Calculations with PET-OMAD-S, run in UPET, are used to find the biaxial strain in the (001) plane that brings the volume per atom of TiSi2O6 (C222) to 15.337 Å³, allowing 0.020 Å³ either way. Any answer has to come from a short list, since runs are available at -3, -2, -1 and 0 % and nowhere in between.

At 0 %, the starting point, the result is 15.712 Å³. At this point the value is too high. It is well established that stretching a crystal usually gives it more volume, so −2 % is the sensible next step. It gives 15.461 Å³.

A linear estimate from the last two runs points to roughly −3.0 %, so the next run is at −3 %, the nearest available, giving 15.323 Å³. Close enough to the target of 15.337 Å³, that result ends the search.

Here, for completeness, are all the calculations in the order they were done.

```
strain (%),volume per atom (Å³)
0,15.712
-2,15.461
-3,15.323
```